The aim was to find which of 13 crystals that contain phosphorus had a Young's modulus of 82.5 GPa, within 1.0 GPa. The Young's modulus was calculated for one candidate at a time with SevenNet-l3i5 in SevenNet 0.13.0.

Values of the volume per atom from earlier calculations are given below for all candidates.

\begin{tabular}{lr}
\hline
candidate & volume per atom (Å³) \\
\hline
Al2Ga3InP6 (Pm) & 21.7 \\
Y4PSe3 (Pm-3m) & 23.8 \\
Zn2Ge2As3P (C2) & 22.7 \\
Ga2AsP (I-42d) & 22.1 \\
Sc4PClO4 (C2/m) & 16.5 \\
Y2VPO8 (I-4m2) & 13.1 \\
Al4InP5 (R3m) & 21.8 \\
Al2Ga2InP5 (Imm2) & 21.8 \\
Al2GaInP4 (P3m1) & 22.1 \\
Ga4SbAs2P (R3m) & 24.3 \\
Al2Ga2As3P (Fmm2) & 22.9 \\
Al4AsP3 (R3m) & 21.4 \\
CdSnP2 (P-4m2) & 26.3 \\
\hline
\end{tabular}

For crystals that contain phosphorus, a larger volume per atom had mostly gone with a lower Young's modulus in earlier results, and this was used to decide which candidate to try.

The search began with Ga2AsP, which gave 88.6 GPa.

Being too high, the result pointed to a larger volume per atom. Al2Ga2As3P (22.9 Å³) was calculated next and gave 83.0 GPa.

This crystal met the target within the tolerance, so the search ended here.